### Screening crystals that contain oxygen for a given shear modulus

The aim is to find, among 12 crystals that contain oxygen, one with a shear modulus of 16 GPa to within 4 GPa. Each candidate is calculated in turn with rigid-ion Morse in LAMMPS 22 Jul 2025. Earlier calculations give the volume per atom of each candidate:

\begin{tabular}{lrr}
\hline
candidate & structure & volume per atom (Å³) \\
\hline
Si6GeSnO16 & Fmmm & 8.90 \\
CrFe3Co2O8 & R-3m & 10.36 \\
GeO2 & R32 & 20.27 \\
Li2TiCoO4 & C2/m & 9.31 \\
Mg3ZnCoO5 & Imm2 & 9.44 \\
MgSnO3 & R-3 & 11.45 \\
SrCaSn2O6 & Fm-3m & 13.21 \\
ZrSi2GeO8 & P-1 & 9.65 \\
BaSr5O6 & P-62m & 17.77 \\
GeSn3O8 & P2/m & 11.29 \\
Mg2Zn2SiSnO8 & Imm2 & 10.63 \\
MgGeO3 & Cm & 10.88 \\
\hline
\end{tabular}

Earlier results for crystals that contain oxygen show that those with a larger volume per atom mostly have a lower shear modulus. This guides the choice of candidates.

Starting with CrFe3Co2O8, we obtain 72 GPa. Too high. The next choice is BaSr5O6, whose volume per atom of 17.77 Å³ is larger, and its result is 35 GPa. The result exceeds the target. We move to a larger volume per atom and take GeO2 (20.27 Å³), which yields 16 GPa. With this, the crystal that was looked for is found.